Aim: find the biaxial strain in the (0001) plane at which NaRhO2 (R-3m) has a density of 6.16 g/cm³, within 0.02 g/cm³. The runs use PBEsol in VASP. Only -4.5, -3, -1.5 and 0 % are on offer as run settings.

A first calculation at 0 % comes out at 6.12 g/cm³.

-1.5 % was chosen next because stretching a crystal usually lowers its density and the last value was too low. It comes out at 6.22 g/cm³.

Closing this one unmatched. 0 % is the closest result (6.12 g/cm³), but like its neighbour it sits outside the tolerance. Since 6.16 g/cm³ lies between the results for -1.5 % and 0 %, a straight-line estimate puts it at about -0.6 %.